**Tuning the volume per atom of SnO2 (rutile) by biaxial strain in the (001) plane**

The aim is to find the biaxial strain in the (001) plane at which SnO2 (rutile) has a volume per atom of 12.67 Å³, to within 0.03 Å³. Calculations were carried out with PBE+D3(BJ) in VASP 6.6.1. Only the following settings can be computed: -1.6, -0.8, 0, +0.8 and +1.6 %.

Starting at 0 %, the calculation returns 12.41 Å³. So far the value is too low. It is known that stretching a crystal usually gives it more volume. The search therefore continues with +0.8 %, and the result is 12.54 Å³. The last two runs, joined by a straight line, point to approximately +1.60 %. At +1.6 %, the closest available setting, the value is 12.68 Å³. This value meets the target within the tolerance, and the search is therefore complete.

The complete set of runs, in the order in which they were made, is given in the following table.

| strain (%) | volume per atom (Å³) |
|---|---|
| 0 | 12.41 |
| 0.8 | 12.54 |
| 1.6 | 12.68 |